Question: which strain along [001] under uniaxial stress brings the uniaxial stress of Hg5TeSe4 (I-4m2) to 0.32 GPa, within 0.07 GPa? We use Stillinger-Weber calculations in LAMMPS 22 Jul 2025 to find out. Pick the setting from this list: -2, -1, +1 and +2 %. Other values cannot be run.

We start at −2 %. The result is −0.70 GPa.

The current value is too low. Because more stretching needs more tensile stress, the next setting is +1 %. This run gives 0.36 GPa.

This is within the tolerance, so the search ends.